Among 13 crystals of space group C2, find one with a density of 4.84 g/cm³ to within 0.10 g/cm³. Each candidate needs its own GFN1-xTB calculation in tblite. The table below gives the known mean atomic mass of each candidate.

```
candidate    mean atomic mass (u)
AlGa2In2P5                     55
SiGe7Sn2C10                    45
TaSi5Ge6                       63
SiC3                           16
Si4Ge6SnPb                     73
Al2Ga3In3P8                    53
Ga2AsP                         61
AlGa3In6P10                    62
In7As2P5                       79
Si9Ge5                         44
Al5As2P3                       38
SiGe4Sn                        73
Si2Ge3Sn6Pb                    99
```

Among crystals of space group C2, a higher mean atomic mass mostly goes with a higher density. We use this to choose the next candidate. The first candidate is Al2Ga3In3P8. Its density comes out at 3.81 g/cm³. This is below the target. Next comes Si4Ge6SnPb, whose mean atomic mass is higher: 73 u. It gives 4.79 g/cm³. That matches 4.84 g/cm³. The search ends after two runs.